Selection of a crystal with a target band gap from crystals that contain lead

Calculations with revPBE in FLEUR were performed for one candidate at a time, in order to identify among 10 crystals that contain lead one whose band gap is 1.9 eV, within 0.1 eV. The geometries were taken from an earlier relaxation with PBE. Each candidate's mean atomic mass, known beforehand, is shown below.

```
candidate	structure	mean atomic mass (u)
Pb2TeS	R-3m	143.51
CdPbS2	P3m1	95.93
TiSnPb2O6	Pmm2	67.70
Pb2ClOF	Cmme	96.97
PbTiO3	P4mm	60.61
BaZr2PbO6	P4/mmm	62.30
MnCo2RuPb2	P-3m1	114.71
Pb6SeS5	P-3m1	123.54
HfTiPb2O6	Pmm2	73.68
BaSn2PbO6	P4/mmm	67.79
```

Among crystals that contain lead, a higher mean atomic mass has been found in earlier results to go mostly with a smaller band gap, and the choice of candidates was guided accordingly.

For CdPbS2, the first candidate, the calculation gave 1.4 eV.

This result is too low, so a candidate with a lower mean atomic mass was taken next: BaSn2PbO6, with a mean atomic mass of 67.79 u. It gave 0.8 eV.

For BaSn2PbO6, the value departed from the target, showing that the mean atomic mass is not all that matters. The search went on. As the value fell short of the target, PbTiO3, whose mean atomic mass is lower at 60.61 u, was calculated next and gave 2.0 eV.

With this, the sought crystal was found after three runs in total.